I searched for the strain along [0001] under uniaxial stress at which the mean nearest-neighbour distance of Ti3Co3Si2Ge (P-6) is 2.420 Å, give or take 0.001 Å, using SevenNet-0 in SevenNet. Only -1.5, 0, +1.5 and +3 % are available as settings for these runs.

At 0 %, the first result was 2.426 Å. The value was above the target, so I added a run at +1.5 % to see the direction. That gave 2.424 Å. Still short of the target after a step the right way, I tried +3 %, which gave 2.420 Å. That was close enough, so the search ended after three runs.